**Finding a crystal with a set formation energy among crystals of space group I-4 that contain sulfur**

The task is to find which of 11 crystals of space group I-4 that contain sulfur has a formation energy of -0.219 eV/atom, within 0.030 eV/atom. The formation energy is calculated one candidate at a time with PBEsol in VASP.

The table below gives the mean atomic mass of each candidate, which was known in advance.

| candidate | mean atomic mass (u) |
|---|---|
| CaMgW2S8 | 57.4 |
| SnPbS4 | 75.7 |
| Na2CuPS4 | 33.6 |
| HfZnCu2S4 | 62.4 |
| TiZnCu2S4 | 46.1 |
| GaCu2BS4 | 42.0 |
| In2CuAuS4 | 77.3 |
| Cu2GePbS4 | 66.9 |
| Li2AlBS4 | 22.5 |
| Al2CdS4 | 42.1 |
| GaAsS4 | 45.5 |

Among crystals of space group I-4 that contain sulfur, a higher mean atomic mass has mostly gone with a higher formation energy in earlier results. I used that to guide the choice.

The first candidate is TiZnCu2S4, and its formation energy comes out at -0.765 eV/atom. That is too low, so the next candidate should have a higher mean atomic mass: SnPbS4, with a mean atomic mass of 75.7 u. It gives -0.121 eV/atom. A linear estimate from the last two runs gives a mean atomic mass of roughly 71.2 u. The nearest crystal still available is Cu2GePbS4 (66.9 u), with a result of -0.293 eV/atom. So the search ends here with no hit. It is worth seeing how that conclusion is reached. The results and the guiding rule together say the wanted crystal should have a mean atomic mass between 66.9 u and 75.7 u, and when I checked the candidates we had not run yet, none of them fell between those values. The closest result was Cu2GePbS4's, at -0.293 eV/atom.